The aim is to find the biaxial strain in the (001) plane at which PbO2 (Pa-3) has an in-plane stress of −1.1 GPa, to within 0.2 GPa. I use PBEsol in VASP. Available settings: -1, -0.5, +0.5 and +1 %. Calculations at other settings are not possible.

My first run is at +0.5 %. It gives 1.0 GPa. So far the result is too high. Because more stretching needs more tensile stress, the next run used −1 %. It gives −2.1 GPa. Fitting a straight line to the last two runs, I expect the target near −0.52 %. The run at −0.5 %, the nearest option, gives −1.0 GPa. −0.5 % gives −1.0 GPa, which is close enough to −1.1 GPa. That completes the search in three runs.